A search is made among 13 crystals of space group Pmm2 for a Debye temperature of 206.2 K, within 20.0 K. One candidate at a time is calculated, with PET-OMat-S in UPET. The candidates and their volume per atom, taken from earlier calculations:

```json
[
  {"candidate": "TaNbCN", "volume per atom (Å³)": 11.33},
  {"candidate": "HfTiCuBi3", "volume per atom (Å³)": 22.93},
  {"candidate": "AlBSbAs", "volume per atom (Å³)": 21.28},
  {"candidate": "CoCuRu2", "volume per atom (Å³)": 12.70},
  {"candidate": "InTlAsP", "volume per atom (Å³)": 29.18},
  {"candidate": "AlCu6Bi", "volume per atom (Å³)": 14.38},
  {"candidate": "Mn2Ni3Pd2Pt", "volume per atom (Å³)": 13.24},
  {"candidate": "MgZnFeNi", "volume per atom (Å³)": 13.55},
  {"candidate": "Ti3WSi4", "volume per atom (Å³)": 14.89},
  {"candidate": "MnFeCo2Ni4", "volume per atom (Å³)": 11.11},
  {"candidate": "La4Mn3FeSi4", "volume per atom (Å³)": 20.81},
  {"candidate": "NiPtSiGe", "volume per atom (Å³)": 14.19},
  {"candidate": "Ta3Nb3C2N4", "volume per atom (Å³)": 11.23}
]
```

Previous results for crystals of space group Pmm2 indicate that a larger volume per atom mostly comes with a lower Debye temperature. Candidates were chosen with this in mind.

A first calculation, for AlCu6Bi, gives 245.9 K.

Above target, so the next candidate has a larger volume per atom: La4Mn3FeSi4 at 20.81 Å³, giving 260.6 K.

The rule of thumb fails for La4Mn3FeSi4: its result lies further from the target. The volume per atom therefore does not decide alone. More candidates follow. Since the last value exceeds the target, a candidate with a larger volume per atom is chosen. HfTiCuBi3 (22.93 Å³) gives 205.9 K.

This crystal matches the target, so the search is stopped. Total: three runs.